Among 14 crystals of space group I-42d, one is sought whose minimum direct gap is 0.48 eV, within 0.07 eV. Each candidate is calculated in turn, using LAK in VASP 6.6.1. These calculations start from structures relaxed with PBEsol. The following table gives the mean atomic mass of every candidate. This property is known in advance.

```
candidate  mean atomic mass (u)
MgGeAs2                   61.69
SnPbAs2                  118.94
GaAgTe2                  108.20
Ga2BiP                    94.85
CdSnAs2                   95.24
GeSnN2                    54.84
GaCuTe2                   97.12
MgSiAs2                   50.56
GaCuSe2                   72.80
MgSnAs2                   73.21
InAgSe2                   95.16
MgZnO2                    30.42
Ga2SbP                    73.05
Ga2AsP                    61.34
```

Earlier work on crystals of space group I-42d gives a rule. A higher mean atomic mass mostly means a smaller minimum direct gap. The search follows this rule. The search starts with MgZnO2. It gives 2.76 eV. The result is too high. The next candidate is GaAgTe2, with a higher mean atomic mass of 108.20 u. It gives 0.97 eV. This is too high. So the next candidate should have a higher mean atomic mass. It is SnPbAs2, with a mean atomic mass of 118.94 u. It gives 0.44 eV. The search ends with SnPbAs2. Its value, 0.44 eV, lies within the tolerance. It took three runs.